The question is at which biaxial strain in the (100) plane the strain normal to the plane of Ta3Ru2 (P4/mmm) reaches 1.4 %, within 0.1 %. I approached it with PET-MAD-S 1.6 calculations in UPET. The available settings are limited to -1, -0.5, +0.5 and +1 %, so the answer has to be taken from among these.

At -0.5 %, the calculation gives 0.7 %. Because a crystal that is stretched in a plane usually gets thinner across it, and the current value is too low, the appropriate next step is -1 %. The run there gives 1.5 %. This agrees with 1.4 % within the tolerance, so no further runs are needed. For reference, interpolation between the calculated points puts the exact value of 1.4 % at roughly -0.938 %.